For AlN (zinc blende), the question is which shear strain ε_xy brings the energy above the undeformed crystal to 0.8 meV/atom within 0.2 meV/atom. Calculations with r2SCAN in the unnamed code were used to find out. The calculations were limited to the settings +0.29, +0.57, +0.86, +1.14, +1.43, +1.71 and +2 %. Any answer therefore refers to one of these values rather than to a point in between.

The first run, at +1.43 %, gives 5.2 meV/atom. It is known that the energy rises as the crystal is deformed further. As the result up to this point was too high, this pointed towards +0.57 %, which gave 0.8 meV/atom. As this falls within the tolerance, no further runs were needed.